The aim is to identify, among 11 crystals that contain hafnium, one whose mean nearest-neighbour distance equals 2.0643 Å within 0.0100 Å. Each candidate is calculated separately in SevenNet using SevenNet-l3i5. Each candidate is listed below with its previously known mean atomic mass.

\begin{tabular}{lr}
\hline
candidate & mean atomic mass (u) \\
\hline
HfNbCN (P2\_1/m) & 74 \\
HfSe2 (fluorite) & 112 \\
HfTi3O8 (P-42m) & 38 \\
ZrHf3N2 (Imma) & 109 \\
HfMo3N4 (P4/mmm) & 65 \\
ZrHfSiN3 (P3m1) & 57 \\
ZrHf2NbO8 (Pmm2) & 56 \\
Hf5AlSiC3 (R3m) & 98 \\
HfWN2 (P-6m2) & 98 \\
Y2Hf2O7 (Fd-3m) & 59 \\
HfSnO4 (C2/m) & 60 \\
\hline
\end{tabular}

Among crystals that contain hafnium, earlier results indicate that a higher mean atomic mass mostly goes with a larger mean nearest-neighbour distance. The choice of candidates follows this trend.

For the first candidate, HfSe2, the calculation yields 2.8499 Å. Too high, so HfTi3O8 is tried next, with a lower mean atomic mass of 38 u. Its result is 1.9118 Å. A linear estimate from the two most recent results places the target near a mean atomic mass of 50 u. The closest remaining candidate is ZrHf2NbO8 (56 u), which yields 2.0578 Å. This lies within the tolerance around the target of 2.0643 Å, so this crystal is the one sought. The search required three runs.